To find a formation energy of -2.4170 eV/atom, within 0.1000 eV/atom, among 9 crystals that contain magnesium, I ran PW91 calculations in VASP for one candidate after another.

Below, the candidates are listed with their mean atomic mass, known in advance.

```json
[
  {"candidate": "MgCu2", "structure": "cubic Laves", "mean atomic mass (u)": 50.47},
  {"candidate": "MgGa2O4", "structure": "spinel", "mean atomic mass (u)": 32.54},
  {"candidate": "MgO", "structure": "rock salt", "mean atomic mass (u)": 20.15},
  {"candidate": "MgSnB2O6", "structure": "R-3", "mean atomic mass (u)": 26.06},
  {"candidate": "MgIn2O4", "structure": "spinel", "mean atomic mass (u)": 45.42},
  {"candidate": "MgAu4Ge", "structure": "P-6m2", "mean atomic mass (u)": 147.47},
  {"candidate": "MgZnSnO4", "structure": "Imma", "mean atomic mass (u)": 38.91},
  {"candidate": "MgCdSe2", "structure": "R-3m", "mean atomic mass (u)": 73.66},
  {"candidate": "MgAl2O4", "structure": "spinel", "mean atomic mass (u)": 20.32}
]
```

For crystals that contain magnesium, previous results indicate that the mean atomic mass and the formation energy tend to rise together: where the mean atomic mass is higher, the formation energy is mostly higher as well. This informs the order of candidates.

The calculation for MgGa2O4, the first candidate, gives -2.2141 eV/atom.

Since the result is above the target, I chose a crystal with a lower mean atomic mass, namely MgSnB2O6 (26.06 u), which gave -2.4009 eV/atom.

This crystal is therefore the one that was sought.